Adjusting the biaxial strain in the (001) plane to bring Hf3CoRu2As3 (Amm2) to a target density

At what biaxial strain in the (001) plane does the density of Hf3CoRu2As3 (Amm2) reach 11.77 g/cm³, within 0.02 g/cm³? To be settled by PBE calculations in VASP 6.6.1. We are restricted to -0.75, 0, +0.75 and +1.5 %. Any other setting cannot be run.

The first calculation, at 0 %, comes out at 11.86 g/cm³.
The result is too high, and stretching a crystal usually lowers its density. Moved to +0.75 % accordingly, which gives 11.77 g/cm³.
This is close enough to 11.77 g/cm³, so the search ends here, after two runs.